The 10 germanium-doped crystals that contain phosphorus considered here are calculated one at a time with PBEsol in the unnamed plane-wave code, until one gives a maximum gap near the Fermi level of 0.82 eV within 0.04 eV.

The table below lists the distance to the site's neighbours for each candidate, taken from earlier calculations.

```
candidate   crystal structure                                                               defect  mean distance to neighbours (Å)
KPH2O4                   Fdd2                                           Ge-doped, cell of 32 atoms                           1.7647
BaLiP                   P-62m                                           Ge-doped, cell of 27 atoms                           3.0179
Mg2InPN4               Pmn2_1                                           Ge-doped, cell of 64 atoms                           1.8986
AlInAsP                   R3m   Ge-doped, +3% biaxial strain in the (0001) plane, cell of 28 atoms                           2.5565
CdSiP2                  I-42d                                           Ge-doped, cell of 32 atoms                           2.3276
Al2SbP                  P-4m2                                           Ge-doped, cell of 32 atoms                           2.4402
Al5SbAs3P                 R3m                                           Ge-doped, cell of 40 atoms                           2.4413
Al2Ga2As3P              P-4m2  Ge-doped, +0.5% biaxial strain in the (001) plane, cell of 32 atoms                           2.5005
AlGaIn2P4                  Cm    Ge-doped, −2% biaxial strain in the (001) plane, cell of 32 atoms                           2.3704
GaP                      R-3m                                           Ge-doped, cell of 52 atoms                           2.4018
```

In earlier results for germanium-doped crystals that contain phosphorus, those with a larger distance to the site's neighbours have mostly shown a smaller maximum gap near the Fermi level. The search makes use of this.

1. Starting with Ge-doped Al5SbAs3P, one obtains 0.50 eV.
2. With the result below the target, Ge-doped AlGaIn2P4 follows, having a distance to the site's neighbours of 2.3704 Å, which is smaller. Its result is 0.83 eV.

The result falls within the tolerance of the target, so this is the crystal being sought.